**Finding a suitable transverse speed of sound among crystals of space group Immm**

I wanted to find out which of 11 crystals of space group Immm had a transverse speed of sound of 2.90 km/s, within 0.10 km/s. The candidates were calculated one at a time with PET-OMat-S in UPET.

For each candidate, the mean nearest-neighbour distance was known from earlier calculations. The values were as follows.

| candidate | mean nearest-neighbour distance (Å) |
|---|---|
| Zr2TiN3 | 2.2188 |
| Fe3Co | 2.4589 |
| Hf3V2N5 | 2.1612 |
| Co2IrSi6 | 2.3499 |
| Sc2AlN3 | 2.1396 |
| Co3Ir2 | 2.4698 |
| Ti2VC3 | 2.1240 |
| Hf2VC3 | 2.2169 |
| V3CN2 | 2.0325 |
| Zr2VC3 | 2.2259 |
| CoPt2Si6 | 2.3713 |

The choice was guided by earlier results for crystals of space group Immm, in which a larger mean nearest-neighbour distance was mostly found together with a lower transverse speed of sound.

The search began with Fe3Co. Its transverse speed of sound came out as 3.29 km/s. This was too high, so a crystal with a larger mean nearest-neighbour distance was chosen next: Co3Ir2, whose mean nearest-neighbour distance was 2.4698 Å. It gave 2.85 km/s. Since this was close enough to 2.90 km/s, this crystal was the one looked for and the search ended after two runs.